For AlGaO3 (R3c), we seek the biaxial strain in the (0001) plane at which the density equals 4.951 g/cm³ within 0.010 g/cm³, using PET-OMat-S calculations in UPET. For reference, the available settings are -1.2, 0, +1.2 and +2.4 %, and no others.

A first run is made at 0 %. The result is 5.122 g/cm³. So far the result is too high, and stretching a crystal usually lowers its density. The search therefore continues with +2.4 %, and the value becomes 4.953 g/cm³. The result meets the target within the tolerance, which ends the search after two runs.